Search over strain along [010] under uniaxial stress for a target band gap of Ge3SnSe3S (Pm)

Runs with LDA in GPAW 26.7.0 with local orbitals were carried out on Ge3SnSe3S (Pm) to find the strain along [010] under uniaxial stress that gives a band gap of 0.709 eV, within 0.003 eV. The structures used here had been relaxed beforehand with rev-vdW-DF2. For this question, results can be obtained at 0, +1.2, +2.4 and +3.6 % only.

A first run was made at 0 %, giving 0.623 eV.

The first run was made at an end of the available range, and the value obtained was too low. Only settings on one side therefore remain, and +2.4 % is used next. A value of 0.701 eV is obtained.

The next run was made further along, at +3.6 %, because the last step had not gone far enough. It gave 0.709 eV.

The result lies within the tolerance of the target, and no further runs are made. In total, three runs were required.